Selecting from crystals that contain niobium by mean nearest-neighbour distance

We seek a crystal among 10 crystals that contain niobium with a mean nearest-neighbour distance of 2.2132 Å, within 0.0300 Å. The mean nearest-neighbour distance is computed for one candidate at a time. The calculations use SevenNet-0 in SevenNet.

We already know the mean atomic mass of every candidate. The table lists these values.

```
candidate,mean atomic mass (u)
BaSrNb6O12 (R3m),49
TiTaNbCo9 (Amm2),71
TiNb3Ru4 (P4/mmm),91
CaNb2Pb3O9 (P-3m1),66
KNb2BiO6 (I-42m),53
Ba3NbGa3Si2O14 (P321),43
Ta2NbSi6 (C222),69
TiTaNbN3 (Amm2),61
NbWO5 (Pmmm),51
TaNbO5 (Pm),51
```

Earlier results for crystals that contain niobium show a pattern. Those with a higher mean atomic mass mostly have a larger mean nearest-neighbour distance. This guides the choice.

The search begins with Ta2NbSi6. It gives 2.5831 Å. The value is too high. We choose NbWO5, whose mean atomic mass is lower, at 51 u. It returns 1.9573 Å. Draw a straight line through the last two points. It meets the target near a mean atomic mass of 58 u. TiTaNbN3 is closest, at 61 u, and yields 2.2057 Å. This crystal meets the target of 2.2132 Å. The search stops here.